# Screening crystals of the WC type for a target transverse speed of sound

Our goal is a crystal with a transverse speed of sound of 2.73 km/s, within 0.06 km/s, among 10 crystals of the WC type. With PBEsol in SIESTA 5.4.2, we calculate one candidate at a time until we find one.

The following table shows the mean nearest-neighbour distance for each candidate, as obtained in earlier calculations.

| candidate | mean nearest-neighbour distance (Å) |
|---|---|
| AuPt | 2.80 |
| TaN | 2.22 |
| WSi | 2.51 |
| NbN | 2.22 |
| NbP | 2.53 |
| TaP | 2.52 |
| WC | 2.20 |
| WN | 2.19 |
| WP | 2.45 |
| WGe | 2.57 |

Earlier results for crystals of the WC type show that those with a larger mean nearest-neighbour distance mostly have a lower transverse speed of sound, and we use this to guide the choice of candidates. As a first candidate we take WN, which gives 3.38 km/s. Too high. A crystal with a larger mean nearest-neighbour distance should bring us closer, so we try NbN with 2.22 Å, which gives 5.25 km/s. The rule of thumb fails for NbN, whose result lies further from the target than before. The mean nearest-neighbour distance alone does not settle the matter, and we carry on. Since we are above the target, the next candidate should have a larger mean nearest-neighbour distance. We choose AuPt, whose mean nearest-neighbour distance is 2.80 Å, and get 1.66 km/s. A straight line through the last two results puts the target at a mean nearest-neighbour distance of about 2.63 Å. Of the candidates left, WGe is closest, at 2.57 Å. It gives 2.75 km/s. This matches the target of 2.73 km/s, so the search stops after four runs.